The target is a mean nearest-neighbour distance of 2.7635 Å for Cd4Te3Se (P-43m), within 0.0030 Å. The setting to vary is biaxial strain in the (111) plane. Each run uses PBE+D3(BJ) in CP2K 2026.2. The settings at which a calculation may be performed are restricted to -3, -1.5, 0, +1.5 and +3 %.

The first result is 2.7426 Å. It comes from the run at 0 %.

So far the result was too low. It is known that stretching a crystal usually moves its atoms apart. That pointed to +3 % as the next setting. The run gave 2.7641 Å. The value is close enough to the target. No further runs are needed.